Which of these 13 crystals of space group P2/m reaches a density of states near the Fermi level of 0.286 states/eV per atom, to within 0.040 states/eV per atom? To find out, we run LDA calculations in GPAW 26.7.0, one crystal after another. Before these calculations, the crystal structures had been relaxed with PBE.

The table below lists the mean atomic mass of each candidate, which is already known.

\begin{tabular}{lr}
\hline
candidate & mean atomic mass (u) \\
\hline
Co5Ru & 65.96 \\
Fe2NiPt & 91.37 \\
TaNbMo2 & 116.44 \\
Zn3Pt4Sn3 & 133.26 \\
BaSrCd4Sb4 & 116.16 \\
Fe2CoPt & 91.43 \\
Zn3Pt4Ge3 & 119.43 \\
BaCaCd4Sb4 & 111.41 \\
TaWMo2 & 139.17 \\
RuMoTe2Se2 & 101.69 \\
Fe2CoPd & 69.26 \\
Co3CuTe4 & 93.84 \\
FeCoNi & 57.82 \\
\hline
\end{tabular}

Earlier results for crystals of space group P2/m show that those with a higher mean atomic mass mostly have a lower density of states near the Fermi level. This guides which candidate to try next.

We start with Fe2NiPt, which gives 0.917 states/eV per atom.

That is too high, so we move to a crystal with a higher mean atomic mass: Zn3Pt4Sn3, at 133.26 u. It gives 0.287 states/eV per atom.

That matches 0.286 states/eV per atom within the tolerance, so this crystal is the one, found after two runs.